We searched for the share of Si replaced by Sn at which Si5GeC4 (I-4) had a lattice parameter c of 4.853 Å, allowing a deviation of 0.030 Å. All runs used PET-OMat-S+D3(BJ) in UPET. We could only run calculations at 0, 40, 60, 80 and 100 %, so we limited the search to these settings.

The first run, at 60 %, gave 4.953 Å. The value was above the target, but a single run did not show the direction to move in. We tried 80 % next and got 5.096 Å. A straight line through the last two runs reached the target at about 46 %. The nearest setting available was 40 %, which gave 4.835 Å. The value lay within the tolerance, and the search was complete after three runs.